Among 8 crystals with the rock-salt structure, the aim is to find one whose degree of spin polarisation near the Fermi level is 38.9 %, within 3.0 %. Each candidate is calculated in turn with PBEsol using VASP. For each candidate, the mean nearest-neighbour distance is already known from earlier calculations:

\begin{tabular}{lr}
\hline
candidate & mean nearest-neighbour distance (Å) \\
\hline
CoH & 1.824 \\
CoS & 2.297 \\
MnAs & 2.530 \\
SmBi & 3.217 \\
VS & 2.409 \\
CeTe & 3.116 \\
EuS & 2.857 \\
SmS & 2.844 \\
\hline
\end{tabular}

The choice is guided by a trend seen in earlier results for crystals with the rock-salt structure: those with a larger mean nearest-neighbour distance mostly show a higher degree of spin polarisation near the Fermi level. The search starts with SmBi, whose degree of spin polarisation near the Fermi level comes out as 90.4 %. To bring the value down, a crystal with a smaller mean nearest-neighbour distance is chosen: VS, at 2.409 Å. It gives 47.2 %. Joining the last two results with a straight line points to a mean nearest-neighbour distance of roughly 2.254 Å. Of those left, CoS, at 2.297 Å, is nearest. It gives 6.1 %. The search ended without a match. Judging by the results so far and the rule that guided the search, the wanted crystal should have a mean nearest-neighbour distance between 2.297 Å and 2.409 Å, but none of the untried candidates falls in that range. The closest result was that of VS, at 47.2 %.